## Which of the crystals of four elements has the wanted longitudinal speed of sound

Problem: which of the 12 crystals of four elements has a longitudinal speed of sound of 3.8 km/s, to within 0.1 km/s? The longitudinal speed of sound is calculated with PET-MAD-S 1.6 in UPET, one candidate at a time. Earlier calculations give the mean nearest-neighbour distance of each candidate, listed below.

```
candidate,structure,mean nearest-neighbour distance (Å)
ScGa4In3N8,P1,1.9982
ZnCdW2O8,P2,1.8829
AlGa3P2N2,P3m1,2.0816
Ta2NbV2C5,Cm,2.1306
TiVCN,P4/mmm,2.0962
Hf2TiC2N,P3m1,2.2317
Zn3CdTe3S,Pmm2,2.5423
HfTaSiC,R3m,2.3383
HfSi3Ge2C2,Cmm2,2.0547
Hf2NbC2N,I4mm,2.2501
MgAg2GeSe4,I-4,2.4722
AlGaIn2Sb4,I-42m,2.7184
```

Earlier results suggest that, for crystals of four elements, a larger mean nearest-neighbour distance usually comes with a lower longitudinal speed of sound, so we choose accordingly. Starting with Hf2TiC2N, the calculated longitudinal speed of sound is 6.6 km/s. The result is too high, so a crystal with a larger mean nearest-neighbour distance comes next: AlGaIn2Sb4, with a mean nearest-neighbour distance of 2.7184 Å. It gives 3.8 km/s. That is close enough to the target, so this crystal is the answer.